### Ni2Pd (Immm): finding the right strain along [001] under uniaxial stress for a target Fermi velocity

This search looks for the strain along [001] under uniaxial stress that brings the Fermi velocity of Ni2Pd (Immm) to 2.35 ×10⁵ m/s (tolerance 0.01 ×10⁵ m/s). Calculations use WC in SIESTA 5.4.2. All geometries had been relaxed with PBE before this step. The available settings are limited to -0.75, 0, +0.75 and +1.5 %, and the answer must be sought among these.

First run at 0 %: 2.32 ×10⁵ m/s.

That is too low, and one run doesn't show which way to go, so we tried -0.75 % next. It gives 2.35 ×10⁵ m/s. That is within the tolerance, so the search stops here after two runs.